Screening crystals of space group P4/nmm for a target density

We look for a crystal with a density of 4.6 g/cm³, within 0.3 g/cm³, among 9 crystals of space group P4/nmm. Each candidate is calculated separately with optB88-vdW, using SIESTA 5.4.2.

For all candidates, the mean atomic mass is known in advance, as shown below.

| candidate | mean atomic mass (u) |
|---|---|
| CaCdPF | 50.62 |
| PtSi | 111.58 |
| LaSCl | 68.81 |
| BiIO | 117.29 |
| TaAg | 144.41 |
| LaSBr | 83.62 |
| CaSiBN | 23.25 |
| LaSF | 63.32 |
| YIO | 77.27 |

Among crystals of space group P4/nmm, a higher mean atomic mass has mostly gone together with a higher density in earlier results, and the search uses this as a guide.

For YIO, the first candidate, the result is 5.4 g/cm³. The result lies above the target, so the next choice is LaSCl, with a lower mean atomic mass of 68.81 u. This gives 4.7 g/cm³. Its result matches the target of 4.6 g/cm³ within the tolerance, so the search stops after two runs with this crystal.